For YGaH2O4 (Pm), the minimum direct gap depends on the biaxial strain in the (001) plane. The search seeks a minimum direct gap of 3.54 eV, within 0.01 eV. The calculations use ABINIT 10.8.3 with PBE. The possible settings are -3, -2, -1 and 0 %. Values between them were not calculated.

The search starts at 0 %. This gives 3.29 eV. A result that is too low at an extreme setting leaves settings on one side only. The search therefore continued with −1 %. This run gave 3.38 eV.

By a linear estimate, the target lies at about −2.8 %. The run is made at −3 %, the nearest possible setting. It yields 3.54 eV. This is close enough to the target. The search took three runs in all.